**Selection of a crystal with a given shear modulus from crystals that contain indium**

For 12 crystals that contain indium, the shear modulus is computed one by one with LDA using SIESTA, until a value of 15.3 GPa within 2.0 GPa is found. In the following table, the volume per atom known from earlier calculations is shown for each candidate.

| candidate | structure | volume per atom (Å³) |
|---|---|---|
| GaInS2 | P6_3mc | 22.651 |
| GaInAs2 | P3m1 | 25.187 |
| Al2InSb3 | I-4m2 | 30.286 |
| In2S3 | R-3m | 21.152 |
| InNi | CsCl type | 14.491 |
| LiInS2 | P3m1 | 21.763 |
| InAlSb2 | P3m1 | 31.256 |
| InAs | wurtzite | 27.779 |
| AlInAs2 | P-4m2 | 25.080 |
| InCdBiTe | R3m | 34.811 |
| GaInN2 | P-4m2 | 13.152 |
| In2CN | R-3m | 12.988 |

The choice is guided by earlier results for crystals that contain indium, in which the shear modulus is mostly lower where the volume per atom is larger.

The search is begun with In2CN, for which 80.9 GPa is obtained. The value exceeds the target. Next, InCdBiTe is chosen for its larger volume per atom (34.811 Å³), and 16.0 GPa is obtained. The target, 15.3 GPa, is met by this crystal, which is therefore the one sought.